Target: a mean nearest-neighbour distance of 2.189 Å for NbW3C2N2 (Pmm2), to within 0.002 Å. Variable: biaxial strain in the (001) plane. Calculations: PBEsol, VASP 6.6.1. Calculations are available only at -2, -1, 0, +1 and +2 %.

The first run, at 0 %, gives 2.172 Å.

It is known that stretching a crystal usually moves its atoms apart. As the value so far is too low, the search continued with +2 %. The result was 2.189 Å. The deviation from the target 2.189 Å is within the tolerance, so the search stops here.